Strain along [100] under uniaxial stress required for a target transverse strain in Si3Ge3Sn2 (Cm)

This section determines the strain along [100] under uniaxial stress for which Si3Ge3Sn2 (Cm) has a transverse strain of 0.521 %, with a tolerance of 0.050 %. The calculations were done with the unnamed plane-wave code at the PBEsol level. Only the settings -2.4, -1.2, +1.2 and +2.4 % can be run.

A first calculation at +1.2 % yields −0.229 %.

So far the value is too low. It is known that a crystal that is stretched in one direction usually shrinks across it. The next setting is therefore −1.2 %, which gives 0.246 %.

A linear estimate from the last two points puts the target near −2.6 %. The run at −2.4 %, the closest available setting, gives 0.510 %.

The result is within the tolerance, so no further runs are needed. Total: three runs.

A complete list of the runs, in order of execution, follows.

```
strain (%)	transverse strain (%)
1.2	-0.229
-1.2	0.246
-2.4	0.510
```